### A target band gap among crystals of three elements

The target is a band gap of 4.65 eV, within 0.20 eV. The candidates are 10 crystals of three elements. Each is calculated in turn with MGGAC in VASP. The crystal structures were relaxed beforehand with HSE06. The following table shows the mean atomic mass for each candidate. These values are known in advance.

```
candidate  structure  mean atomic mass (u)
AgGaS2          P3m1                    60
Li3TaO4        I-43m                    33
Ca2ZrO4       I4/mmm                    34
AlAgS2          P3m1                    50
LaAlO3          R-3c                    43
LiAlSe2        I-42d                    48
Ge2Bi2Te5         Cm                   133
SrPbO2         P-3m1                    82
ScInS2      P6_3/mmc                    56
Ca2PbO4       I4/mmm                    50
```

Earlier results for crystals of three elements show a pattern. Those with a higher mean atomic mass mostly have a smaller band gap. This guides the choice. The first calculation is for Li3TaO4. It yields 5.24 eV. This is too high. So a crystal with a higher mean atomic mass comes next. That is LiAlSe2, with a mean atomic mass of 48 u. It gives 4.09 eV. Draw a straight line through the last two points. It meets the target near a mean atomic mass of 41 u. LaAlO3 is closest, at 43 u, and yields 4.68 eV. This crystal meets the target of 4.65 eV. The search stops here.